Question: at which biaxial strain in its plane does the maximum zone-centre phonon frequency without LO shift of NbSe2 (single layer) reach 294.57 cm⁻¹, within 1.00 cm⁻¹? We answer this with PBE calculations in Quantum ESPRESSO 7.5. Runs are only possible at -1.5, -0.75, 0, +0.75 and +1.5 %.

We start at -0.75 %. The result is 290.46 cm⁻¹.

The result lies below the target. A second run at -1.5 % should show the direction. It gives 295.23 cm⁻¹.

That is close enough to 294.57 cm⁻¹. We stop after two runs.